Among 10 crystals of space group F-43m, we look for a mean nearest-neighbour distance of 1.719 Å, give or take 0.030 Å. The candidates are calculated one after another using PBE in VASP 6.6.1.

Below, each candidate is listed with its mean atomic mass, which we already know.

```
candidate   mean atomic mass (u)
K2AuBi                       121
LaTiAlPbO6                    52
ZnCr4CdS8                     46
BaSrHfRuO6                    60
NaLiSiH6                       7
AlFeNiRu                      61
Y4MgZnSe8                     77
GaInN2                        53
K2MgPbO4                      47
MgAl4CdO8                     27
```

For crystals of space group F-43m, earlier results suggest a simple guide: a higher mean atomic mass usually comes with a larger mean nearest-neighbour distance.

For GaInN2, the first candidate, we obtain 2.033 Å. Too high. We move to MgAl4CdO8, whose mean atomic mass is lower at 27 u, and get 1.960 Å. Since the result is above the target, we pick a crystal with a lower mean atomic mass, namely NaLiSiH6 (7 u). It gives 1.740 Å. That lies close enough to 1.719 Å, so this is the crystal the search was meant to find.